We want the share of S replaced by Se at which Sn2Pb3S5 (C2/m) has a lattice parameter b of 4.34 Å, within 0.01 Å. To find it, runs are made with PET-OMat-S in UPET 0.3.1. Runs are possible at 0, 40, 60, 80 and 100 % and at no other settings.

The search starts at 80 %. The result there is 4.32 Å. That is too low, and one run does not show which way to go, so a second run is made at 60 %. It gives 4.28 Å. Since the last step took us the wrong way, the next run is on the other side, at 100 %. It yields 4.35 Å. The value lies inside the tolerance, so the search finishes with three runs.